Goal: among 10 films with (0001) faces that contain nitrogen, one with a surface energy of 2.712 J/m², within 0.090 J/m². I run PET-OMat-S in UPET on the candidates one after the other.

From earlier calculations I already have the mean nearest-neighbour distance of each candidate:

\begin{tabular}{lrrr}
\hline
candidate & crystal structure & film & mean nearest-neighbour distance (Å) \\
\hline
Sr3GaN3(0001) & P6\_3/m & 8.1 Å & 2.2149 \\
Sn3N4(0001) & P6\_3/m & 5.2 Å & 2.0214 \\
Zr3N2(0001) & R-3c & 5.2 Å & 2.1022 \\
Sr3CrN3(0001) & P6\_3/m & 7.8 Å & 2.1183 \\
AlN(0001) & P6\_3/mmc & 12.6 Å & 1.9137 \\
Zr3CN(0001) & R-3 & 5.3 Å & 2.1373 \\
Ge3N4(0001) & P6\_3/m & 4.7 Å & 1.7996 \\
Si3N4(0001) & P6\_3/m & 7.2 Å & 1.6855 \\
Ti3N2(0001) & R-3c & 9.5 Å & 2.0160 \\
Sr3AlN3(0001) & P6\_3/m & 8.0 Å & 2.1737 \\
\hline
\end{tabular}

Earlier results for films with (0001) faces that contain nitrogen show that those with a larger mean nearest-neighbour distance mostly have a lower surface energy. I use this to choose the next candidate. The first candidate is Ti3N2(0001), and its surface energy comes out as 2.607 J/m². Below target. Next candidate: AlN(0001), mean nearest-neighbour distance 1.9137 Å, which is smaller. It gives 0.750 J/m². With AlN(0001) the result got further from the target, so the mean nearest-neighbour distance alone does not decide it. To bring the value up I chose Si3N4(0001), whose mean nearest-neighbour distance of 1.6855 Å is smaller. Its result is 2.725 J/m². That matches 2.712 J/m² within tolerance, so I have my crystal.